**Finding the biaxial strain in the (001) plane that gives Mg4Te3S (P-4m2) a target band gap**

Using PBEsol in GPAW 26.7.0, we looked for the biaxial strain in the (001) plane at which the band gap of Mg4Te3S (P-4m2) equals 2.13 eV to within 0.01 eV. Only the settings -0.75, 0, +0.75 and +1.5 % are available for runs, so the search is limited to these.

The search begins at 0 %, where the value is 2.07 eV. Because the result is too low and the trend is not yet known, a second calculation follows at +1.5 %, with 2.13 eV. This meets the tolerance, and the search is finished.